Among 12 crystals of space group P4/mmm that contain nickel, a crystal with a density of 8.75 g/cm³, within 0.10 g/cm³, is sought. Each density comes from a PBEsol calculation in the unnamed plane-wave code, done one candidate after another.

For every candidate, the mean atomic mass is known in advance:

```json
[
  {"candidate": "Ni8PC", "mean atomic mass (u)": 51.3},
  {"candidate": "ZnCr2Ni3", "mean atomic mass (u)": 57.6},
  {"candidate": "CoNiGe2", "mean atomic mass (u)": 65.7},
  {"candidate": "FeNi", "mean atomic mass (u)": 57.3},
  {"candidate": "In4NiAg", "mean atomic mass (u)": 104.3},
  {"candidate": "Cr5Ni4Pt", "mean atomic mass (u)": 69.0},
  {"candidate": "GaNi5P", "mean atomic mass (u)": 56.3},
  {"candidate": "In4NiCu", "mean atomic mass (u)": 96.9},
  {"candidate": "FeNiAu2", "mean atomic mass (u)": 127.1},
  {"candidate": "In4NiAu", "mean atomic mass (u)": 119.2},
  {"candidate": "ZnNi3Ru2", "mean atomic mass (u)": 73.9},
  {"candidate": "AlNi5As", "mean atomic mass (u)": 56.5}
]
```

For crystals of space group P4/mmm that contain nickel, earlier results indicate that the density is mostly higher where the mean atomic mass is higher, which informs the choice of candidate.

AlNi5As is the first candidate. Its density is 7.98 g/cm³. CoNiGe2 follows, as its mean atomic mass of 65.7 u is higher and the last result was too low. The result is 8.95 g/cm³. ZnCr2Ni3 follows, as its mean atomic mass of 57.6 u is lower and the last result was too high. The result is 8.75 g/cm³. This is within the tolerance of the target, so this crystal is the one sought.